Memo: pressure needed to reach a target c-axis lattice thermal conductivity at 300 K for MgZnO2 (P-6m2)

The task is to locate the pressure at which MgZnO2 (P-6m2) reaches a c-axis lattice thermal conductivity at 300 K of 43.9 W/(m K), with a tolerance of 0.4 W/(m K). Calculations were done with PBEsol in VASP 6.6.1. Only the following settings can be checked: 0, 1.5, 3 and 4.5 GPa.

First, at 0 GPa: 38.2 W/(m K).

Run one was made at the end of the range and returned too low a value. That leaves settings on one side only. 3 GPa comes next and gives 44.1 W/(m K).

Since this is within tolerance, the search ends after two runs.